## Target Young's modulus in crystals that contain germanium

Which of 8 crystals that contain germanium has a Young's modulus of 242.58 GPa, within 7.00 GPa? The Young's modulus is calculated with PBEsol in the unnamed code, one candidate at a time. The candidates and their mean nearest-neighbour distances, as obtained in earlier calculations, are as follows.

| candidate | mean nearest-neighbour distance (Å) |
|---|---|
| Si3Ge2SnN8 (Cc) | 1.77 |
| Pd6SiGe2 (P-62m) | 2.49 |
| SiGe2Sn3N8 (Cm) | 1.96 |
| SiGe2Pb3 (P3m1) | 2.71 |
| Ti3MoGe2 (P-3m1) | 2.60 |
| MgCdGe (half-Heusler) | 2.77 |
| CoGe2 (fluorite) | 2.42 |
| Ti3WSi2Ge2 (Pmmm) | 2.57 |

For crystals that contain germanium, earlier results indicate that the Young's modulus is mostly lower where the mean nearest-neighbour distance is larger. The choice of candidates follows this trend.

The search begins with SiGe2Pb3, which gives 55.37 GPa. Too low. Next is Si3Ge2SnN8, whose mean nearest-neighbour distance is smaller at 1.77 Å. Result: 238.58 GPa. The search therefore ends: this is the crystal sought.